Calculations with GPAW 26.7.0 at the LDA level were carried out candidate by candidate to find which of 11 silicon-doped crystals has a substitution energy of 4.48 eV within 0.10 eV. For each candidate, the table below gives the distance to the site's neighbours obtained in earlier calculations.

```
candidate   crystal structure                                                               defect  mean distance to neighbours (Å)
BAs                  P6_3/mmc                                           Si-doped, cell of 48 atoms                             1.93
AlIn2AsP2                P3m1                                           Si-doped, cell of 24 atoms                             2.52
AlBN2                       –                                    Si-doped, sheet, cell of 32 atoms                             1.74
YTi2Ga4                I4/mmm                                           Si-doped, cell of 28 atoms                             2.72
GaP               zinc blende                                           Si-doped, cell of 32 atoms                             2.36
AlGaIn4As6               P3m1                                           Si-doped, cell of 36 atoms                             2.39
C                     diamond                                           Si-doped, cell of 54 atoms                             1.72
Al4GaP5                   I-4                                           Si-doped, cell of 30 atoms                             2.40
AlCuSe2                 I-42d                                           Si-doped, cell of 32 atoms                             2.44
BaAl4                  I4/mmm  Si-doped, +1.5% biaxial strain in the (001) plane, cell of 25 atoms                             2.60
Mg2SnPCl3              P4/mmm                                           Si-doped, cell of 28 atoms                             2.67
```

For silicon-doped crystals, earlier results indicate that the substitution energy is mostly lower where the distance to the site's neighbours is larger. We use this to guide the choice. We began with Si-doped GaP, whose substitution energy comes out as 1.70 eV. With the result below the target, we turned to Si-doped C, whose distance to the site's neighbours of 1.72 Å is smaller, and found 4.47 eV. This matches the target of 4.48 eV within the tolerance, so this crystal is the one in question.